Exercise: a search through crystals with the fluorite structure for a chosen maximum zone-centre phonon frequency without LO shift

The task is to find, among 11 crystals with the fluorite structure, a crystal whose maximum zone-centre phonon frequency without LO shift is 275.65 cm⁻¹ within 4.00 cm⁻¹. We use SevenNet-0 in SevenNet 0.13.0 and calculate one candidate after the other. For every candidate, the mean atomic mass is known in advance. Here are the values:

```
candidate,mean atomic mass (u)
CoMo2,84
CoSi2,38
NiW2,142
LaH2,47
CoRh2,88
MgF2,21
RuSi2,52
CaF2,26
NiSi2,38
CdF2,50
CoNi2,59
```

To choose the next candidate, we use a trend seen in earlier results for crystals with the fluorite structure: those with a higher mean atomic mass mostly have a lower maximum zone-centre phonon frequency without LO shift.

For RuSi2, our first candidate, the calculation gives 254.59 cm⁻¹.

Too low. Next is LaH2, whose mean atomic mass is lower, at 47 u. Its result is 655.64 cm⁻¹.

We need a lower result, which points to a higher mean atomic mass. CdF2, with 50 u, gives 273.82 cm⁻¹.

The result is within the tolerance, and this crystal is the one the search was after.